The aim is to find the biaxial strain in the (10-10) plane at which SrBi2O6 (P-31m) has a band gap of 4.195 eV, to within 0.010 eV. The runs use DD-RSH-CAM+SOC in the unnamed plane-wave code. All structures used here come from a prior relaxation with HSE06. The settings available for the runs are 0, +1.5, +3 and +4.5 %, and no others.

The first run, at 0 %, gives 4.250 eV. The value from the first run, made at the extreme setting, is too high. With only one direction left, we take +1.5 % next. The result is 4.197 eV. That result is close enough to the target of 4.195 eV, and we stop after two runs.